Question: which of 13 crystals of space group P-3m1 has a maximum zone-centre phonon frequency without LO shift of 631 cm⁻¹, within 20 cm⁻¹? The maximum zone-centre phonon frequency without LO shift is calculated one candidate at a time with PET-OMAD-S in UPET 0.3.1.

Each candidate's mean nearest-neighbour distance is already known from earlier calculations, as listed below.

```
candidate  mean nearest-neighbour distance (Å)
BeCd5Se6                                 2.735
K2PtC2                                   2.093
MgCu2N2                                  2.019
Ti2TaC2N                                 2.144
HfTa5C6                                  2.226
CaZn2As2                                 2.598
HfCu2P2                                  2.351
Ta3SiGe2                                 2.559
CaAl2Si2                                 2.600
WMo3N4                                   2.151
Al2CuPd                                  2.505
RbAu3Se2                                 2.645
TaNbC2                                   2.251
```

Among crystals of space group P-3m1, a larger mean nearest-neighbour distance has mostly gone with a lower maximum zone-centre phonon frequency without LO shift in earlier results. The search uses this to pick candidates. The first candidate is Ti2TaC2N. Its maximum zone-centre phonon frequency without LO shift comes out as 698 cm⁻¹. Too high, so a crystal with a larger mean nearest-neighbour distance is next: WMo3N4 (mean nearest-neighbour distance 2.151 Å). It gives 619 cm⁻¹. This crystal is the one that was looked for, and the search ends.